The question here is which of 13 crystals of four elements has a volume per atom of 9.250 Å³, within 0.900 Å³. I calculated the volume per atom for one candidate at a time with PBE in VASP.

The search draws on the known mean atomic mass of each candidate, given in this table.

\begin{tabular}{lr}
\hline
candidate & mean atomic mass (u) \\
\hline
LuMn6GaGe5 (P6mm) & 72.1 \\
Al2Mo2CN3 (P3m1) & 37.5 \\
SmIn2Co4Si4 (I-42m) & 66.2 \\
AlGaAsN (Pmc2\_1) & 46.4 \\
TaCr6Ge4Sn2 (P6/mmm) & 78.5 \\
Hf5SN5O (Cm) & 84.2 \\
TaV2MoO8 (Cmmm) & 42.2 \\
CoNiPt2Si4 (Pm) & 77.5 \\
Cu2HgSiO4 (P-3m1) & 52.5 \\
Zn2Hg2Te3Se (Pmm2) & 124.2 \\
Rb2MnInP2 (Cmce) & 67.1 \\
CsRbMg2Br6 (P-6m2) & 74.6 \\
CsTi2InO6 (P4/mmm) & 43.9 \\
\hline
\end{tabular}

Earlier results for crystals of four elements show that those with a higher mean atomic mass mostly have a larger volume per atom, and I used this to guide the choice. I began with AlGaAsN, which gave 16.415 Å³. This is too high, so I turned to a crystal with a lower mean atomic mass: Al2Mo2CN3, whose mean atomic mass is 37.5 u. It gave 9.754 Å³. This crystal is the one that was sought, and the search ended after two runs.